The target is a pressure of -10.46 GPa for SiO2 (rutile), within 0.40 GPa. The setting to vary is the uniaxial strain along z. Each run uses LDA in the unnamed plane-wave code. The search is limited to the settings +0.6, +1.2, +1.8, +2.4 and +3 %.

A run at +0.6 % comes first. It returns -2.25 GPa. The value so far is too high. We know that stretching a crystal lowers the pressure in it. The next setting is therefore +1.2 %. It gives -4.41 GPa. Draw a straight line through the last two points. It meets the target near +2.88 %. At +3 %, the closest setting, we get -10.41 GPa. The result is close enough to -10.46 GPa. No further run is needed.

All runs from the steps above are collected below in the order in which they were made.

| strain (%) | pressure (GPa) |
|---|---|
| 0.6 | -2.25 |
| 1.2 | -4.41 |
| 3 | -10.41 |